We seek the pressure at which YC2 (I4/mmm) attains a basal-plane product of resistivity and mean free path of 10.83 ×10⁻¹⁶ Ω m² to within 0.04 ×10⁻¹⁶ Ω m², determining it through PBEsol calculations in the unnamed code. Calculations are available only at 0, 3, 6 and 12 GPa, so the answer has to be drawn from these settings.

A calculation at 0 GPa provides the starting value of 11.60 ×10⁻¹⁶ Ω m². A value that is too high at the very end of the range leaves only the settings on one side to be tried, and the search accordingly moved to 3 GPa, where the result was 11.36 ×10⁻¹⁶ Ω m². On a linear estimate the target lies at about 9.6 GPa, and at 12 GPa, the nearest setting available, one obtains 10.84 ×10⁻¹⁶ Ω m². As this result falls within the tolerance around the target of 10.83 ×10⁻¹⁶ Ω m², the search stopped at this point.